# A prescribed mean nearest-neighbour distance for SiGe2Sn3N8 (Pm) and the biaxial strain in the (001) plane required to reach it

The aim is to find the biaxial strain in the (001) plane that brings the mean nearest-neighbour distance of SiGe2Sn3N8 (Pm) to 1.8698 Å, within 0.0009 Å. This is done by a sequence of calculations with PBEsol in VASP. The settings open to calculation are restricted to -2, -1, 0, +1 and +2 %.

The search is begun at -1 %, where 1.8588 Å is obtained. Because the current result is too low and stretching a crystal usually moves its atoms apart, the search proceeds to 0 %. The value found there is 1.8633 Å.

A straight line drawn through the last two points meets the target at about +1.4 %. The next run is carried out at the nearest available setting, +1 %, with the result 1.8677 Å. The last step went in the right direction but not far enough, so the next run is made at +2 %. It gives 1.8721 Å. Between +1 % and +2 %, which are adjacent among the available settings, the result passes through the target of 1.8698 Å. Neither setting, however, gives a value within the tolerance. The nearest value, 1.8677 Å, is found at +1 %, and a straight line between the two results meets the target at about +1.5 %.